A series of r2SCAN calculations in the unnamed plane-wave code was undertaken to establish the biaxial strain in the (001) plane at which the volume per atom of Al6Ni2PtRh3 (P4mm) lies within 0.01 Å³ of 12.82 Å³. The available settings are limited to -2.25, -1.5, -0.75 and 0 %, and calculations at intermediate values are not possible.

The initial run was made at 0 % and produced 12.94 Å³. The value obtained so far is too high. Since stretching a crystal usually gives it more volume, the next run was made at -1.5 %, which gives 12.87 Å³. A straight line through the last two runs reaches the target at about -2.57 %. The nearest available setting is -2.25 %, which gave 12.82 Å³. The result is within the tolerance, so no further runs are required.